This protocol describes a search for the share of Ca replaced by Mg at which the mean nearest-neighbour distance of CaCN2 (R-3m) equals 1.5164 Å within 0.0030 Å. All runs use PBEsol in VASP 6.6.1. In this protocol, the allowed settings are fixed to 0, 33.3, 66.7 and 100 %. Intermediate settings cannot be run.

At 100 %, the first calculation gives 1.4710 Å. The first run used a setting at one end of the available range, and its result came out too low. Only settings on one side are left to try, so the next run uses 66.7 %. It gives 1.4931 Å. A straight line through the last two runs reaches the target at about 32 %. The nearest available setting is 33.3 %, which gives 1.5151 Å. The result is within the tolerance, which completes the search. In total we made three runs.